## Share of Ti replaced by Sn as a handle on the volume per atom of TiO2 (I4_1/amd)

The goal is to find the share of Ti replaced by Sn at which the volume per atom for TiO2 (I4_1/amd) comes to 13.43 Å³, within 0.10 Å³. I ran LDA calculations in VASP 6.6.1 at several settings. Runs are limited to 0, 25, 50, 75 and 100 %, and no other settings are available.

The first setting tried is 0 %, which gives 11.07 Å³. Since the first run used an extreme setting and its value was too low, the search can only move one way from there. The next run, with 50 %, gave 12.40 Å³.

A straight line through the last two runs hits the target at about 89 %. The nearest setting available is 100 %, which gives 13.46 Å³. That sits within the tolerance of the target, so no further runs are needed. Total: three runs.